**Looking through crystals that contain titanium for the right transverse speed of sound**

The task here is to pick out, from 12 crystals that contain titanium, one with a transverse speed of sound of 3.700 km/s to within 0.100 km/s. The transverse speed of sound is calculated one crystal after another, using PBEsol in VASP.

From earlier calculations, the volume per atom of each candidate is already known:

```
candidate	structure	volume per atom (Å³)
TiMnRh2	Heusler	13.922
TiCu2	P6/mmm	12.792
PbTiO3	P4mm	12.582
ZrTiCd2O6	R3	12.464
TiMoN2	P6_3/mmc	9.635
TiFe	CsCl type	12.351
ZrTiAg	P4/nmm	18.464
TiS2	I-42d	24.080
TiNb2C3	P-3m1	10.652
TiNb2C3	Immm	10.657
MgTi3B8	P6/mmm	8.590
Ca2TiSnO6	R3	12.695
```

Guide for the choice: in earlier results for crystals that contain titanium, those with a larger volume per atom mostly have a lower transverse speed of sound.

1. Starting with TiNb2C3 (Immm), the calculated transverse speed of sound is 5.542 km/s.
2. Too high. Going to a larger volume per atom, I picked TiMnRh2 (13.922 Å³), which gives 2.999 km/s.
3. A linear estimate from the two most recent results suggests a volume per atom of approximately 13.022 Å³. The nearest remaining candidate is TiCu2, with 12.792 Å³, which yields 2.911 km/s.
4. With TiCu2, the result moved off target despite its volume per atom. The search goes on. Since the result is below the target, we look for a smaller volume per atom. TiFe, at 12.351 Å³, gives 3.824 km/s.
5. The result is above the target, so the next candidate should have a larger volume per atom. Ca2TiSnO6 has 12.695 Å³ and comes out at 3.634 km/s.

This crystal fits the target of 3.700 km/s. The search ends here.